For Ba2TaBiO6 (Fm-3m) we search for the strain along [111] under uniaxial stress that gives an effective electron mass of 0.686 mₑ within 0.004 mₑ. Each run is an r2SCAN calculation in the unnamed plane-wave code. The setup allows runs at 0, +1, +2 and +3 % and at nothing in between.

A first calculation at 0 % yields 0.772 mₑ. The first run sat at one end of the available range and came out too high, so only settings on one side remain. The next run uses +1 % and gives 0.739 mₑ. Fitting a straight line to the last two runs gives an estimate of about +2.6 %. We take +3 %, as close as we can get, and obtain 0.683 mₑ. That is close enough to 0.686 mₑ to count, so the search ends after three runs.